### Search over pressure for a target density of Hg3PbTe3Se (P4/mmm)

Calculations with UPET 0.3.1 at the PET-OMAD-S level are used to find the pressure at which Hg3PbTe3Se (P4/mmm) has a density of 10.501 g/cm³ ± 0.050 g/cm³. Runs exist for 0, 1.5, 3, 4.5 and 6 GPa only. Other settings are not covered.

Run 1: 4.5 GPa, result 10.273 g/cm³. 6 GPa is chosen next. The value so far is too low, and pressure raises the density. The run with 6 GPa gives 10.474 g/cm³. The result matches 10.501 g/cm³ within the tolerance. The search ends after two runs.